### Pressure as a control on the mean nearest-neighbour distance of La2AlAs3 (P-6m2)

This search targets a mean nearest-neighbour distance of 2.889 Å, within 0.001 Å, for La2AlAs3 (P-6m2). The variable is the pressure, and PBEsol calculations in VASP 6.6.1 supply each value. Runs are available at 0, 0.5, 1, 1.5 and 2 GPa and at no other settings.

At 0 GPa, the first calculation yields 2.903 Å. The current result is too high, and pressure usually brings the atoms closer together. The next run therefore uses 0.5 GPa and yields 2.896 Å. A linear estimate places the target at about 1.00 GPa. Taking the nearest available setting, 1 GPa, we obtain 2.889 Å. With this result inside the tolerance, the search concludes.